Screening sheets that contain sulfur for a wanted electron affinity

We look among 9 sheets that contain sulfur for an electron affinity of 5.07 eV within 0.05 eV, calculating one candidate after another with rev-vdW-DF2 in VASP. From earlier calculations, the candidates have the following band gaps.

| candidate | form | band gap (eV) |
|---|---|---|
| Pt3Se4S2 | single layer | 1.28 |
| ZrS3 | 2 layers | 1.06 |
| Pt2SnSe4S2 | single layer | 1.65 |
| Ge4SeS3 | single layer | 1.14 |
| Hg4TeSO8 | single layer | 2.08 |
| TiZnAs2S8 | single layer | 0.37 |
| Hf4TiSnS12 | 2 layers | 0.45 |
| InS | 2 layers | 1.29 |
| HfS2 | 3 layers | 1.10 |

Earlier results for sheets that contain sulfur show that those with a larger band gap mostly have a smaller electron affinity. This guides the choice.

TiZnAs2S8 comes first and yields 5.73 eV. To come down, the search turns to a larger band gap: ZrS3 (band gap 1.06 eV) yields 5.06 eV. So this crystal is the one sought.